There are 12 crystals of the Cu3Au type that contain platinum to choose from, and the target is a volume per atom of 11.6 Å³, within 0.1 Å³. Each candidate gets its own SCAN calculation in VASP. Known values of mean atomic mass for all candidates are collected below.

```
candidate	mean atomic mass (u)
InPt3	175.0
NiPt3	161.0
ScPt3	157.5
Pt3Sn	176.0
YPt3	168.5
CdPt3	174.4
FePt3	160.3
AgPt3	173.3
Pt3Ge	164.5
Ni3Pt	92.8
HgPt3	196.5
VPt3	159.0
```

Earlier results for crystals of the Cu3Au type that contain platinum show that those with a higher mean atomic mass mostly have a larger volume per atom as well, which helps guide the choice. To begin, Pt3Sn is calculated. Its volume per atom is 15.8 Å³. Since the value is above the target, Ni3Pt follows, its mean atomic mass of 92.8 u being lower. It returns 11.6 Å³. This is the crystal the search was looking for, found after two runs.